Searching crystals of space group P6/mmm for a target product of resistivity and mean free path

Which of 10 crystals of space group P6/mmm has a product of resistivity and mean free path of 7.1 ×10⁻¹⁶ Ω m², within 0.3 ×10⁻¹⁶ Ω m²? The product of resistivity and mean free path is calculated with r2SCAN in the unnamed plane-wave code, one candidate at a time.

Table: volume per atom for each candidate, taken from earlier calculations.

| candidate | volume per atom (Å³) |
|---|---|
| NbB2 | 9.23 |
| CaPt5 | 18.13 |
| ZrP2 | 16.38 |
| TaB2 | 9.11 |
| In2Ni3Sb | 17.04 |
| NbC2 | 9.07 |
| InNi3Sn2 | 17.00 |
| VB2 | 7.75 |
| LaRu2 | 22.76 |
| TaP2 | 14.59 |

Among crystals of space group P6/mmm, a larger volume per atom mostly goes with a larger product of resistivity and mean free path, as earlier results show. The search uses this to pick candidates.

First comes LaRu2, whose product of resistivity and mean free path is 12.9 ×10⁻¹⁶ Ω m². Too high, so we move to a smaller volume per atom. For TaP2, with 14.59 Å³, the result is 5.5 ×10⁻¹⁶ Ω m². Linear estimate for the volume per atom: about 16.36 Å³. The nearest remaining candidate, ZrP2 at 16.38 Å³, gives 7.1 ×10⁻¹⁶ Ω m². The match is within the tolerance, so the search over crystals is complete.